This section searches 12 crystals that contain gallium for one whose maximum zone-centre phonon frequency without LO shift equals 677.9 cm⁻¹, allowing a deviation of 10.0 cm⁻¹. Each candidate is calculated separately in VASP with PBE. Previous calculations have established the volume per atom of each candidate. The table below presents these values.

```
candidate	structure	volume per atom (Å³)
Al2GaIn2Sb5	R3m	32.636
GaSb3As4	R3m	35.046
GaIn3P4	P-4m2	24.975
AgGaS2	I-42d	22.102
LiGa	Fd-3m	15.288
AlGa2InO6	P-3m1	11.059
ScGaIn2O6	P-6m2	12.635
Al2Ga2InSb5	R3m	31.359
Ga2InP3	P3m1	22.674
ZnGa4CdO8	C2/m	11.342
Al2GaInO6	P-6m2	11.235
GaN	NiAs type	9.999
```

In selecting candidates, use is made of the observation, based on earlier results for crystals that contain gallium, that a larger volume per atom is mostly associated with a lower maximum zone-centre phonon frequency without LO shift. As the first candidate, Al2GaInO6 is calculated, yielding a maximum zone-centre phonon frequency without LO shift of 836.6 cm⁻¹. Since the result exceeds the target, the next candidate is chosen with a larger volume per atom. This is AgGaS2, with a volume per atom of 22.102 Å³, and its calculation yields 332.5 cm⁻¹. The straight line defined by the last two results reaches the target at a volume per atom of approximately 14.656 Å³. The next calculation is therefore made for LiGa, whose volume per atom of 15.288 Å³ is closest, and gives 346.2 cm⁻¹. To raise the result, a candidate with a smaller volume per atom is selected, namely ZnGa4CdO8 (11.342 Å³). It yields 645.7 cm⁻¹. Judging from the results and the rule that guided the search, the wanted crystal should have a volume per atom between 11.235 Å³ and 11.342 Å³. Since no untried candidate falls in this range, the search stops at this point. In all, four runs were made. The closest was ZnGa4CdO8, at 645.7 cm⁻¹, compared with a target of 677.9 cm⁻¹.